Calculations with PBE in SIESTA were used to find the biaxial strain in the (0001) plane at which the density of MgSiN2 (R3m) came to 2.83 g/cm³, to within 0.01 g/cm³. Runs were available for -1.5, 0, +1.5 and +3 %, and only for these.

A first run was made at 0 %. It gave 2.97 g/cm³.
+1.5 % was run next and gave 2.90 g/cm³. It lay on the side indicated by physics, since stretching a crystal usually lowers its density and the value so far had been too high.
A straight line through the last two runs reached the target at about +3.0 %. The nearest available setting was +3 %, which gave 2.83 g/cm³.
Since this met the target within the tolerance, the search was complete after three runs.

The table below lists each run described above, in chronological order.

```
strain (%),density (g/cm³)
0,2.97
1.5,2.90
3,2.83
```